This page records a search for the biaxial strain in the (001) plane that brings the volume per atom of In5As4P (Cm) to 27.2 Å³ (tolerance 0.1 Å³), using PBEsol in VASP. I have -4.5, -3, -1.5 and 0 % to choose from when setting up runs, and nothing in between.

I started at 0 %, which gives 27.7 Å³.
The result so far is too high. Since stretching a crystal usually gives it more volume, I moved to -3 %, which gives 26.8 Å³.
From a linear estimate over the last two runs, the target should be near -1.7 %. The nearest setting I can use is -1.5 %: 27.2 Å³.
This lies within the tolerance, which ends the search after three runs.